The task was to find, by calculation with PBEsol in ABINIT, the pressure at which Li2Te (antifluorite) has a lattice thermal conductivity at 300 K of 14.9 W/(m K) within 0.3 W/(m K). I should say that runs are possible at 0, 1.5, 3 and 4.5 GPa and at nothing in between.

The first run, at 1.5 GPa, gave 11.3 W/(m K). This is below the target, but a single run doesn't show which way to move. A second run at 3 GPa gave 13.3 W/(m K).

A straight line through the last two runs reaches the target at about 4.2 GPa. The nearest setting available is 4.5 GPa, which gave 15.0 W/(m K). That meets the target within the tolerance, so there was no need to go further. In all, the search used three runs.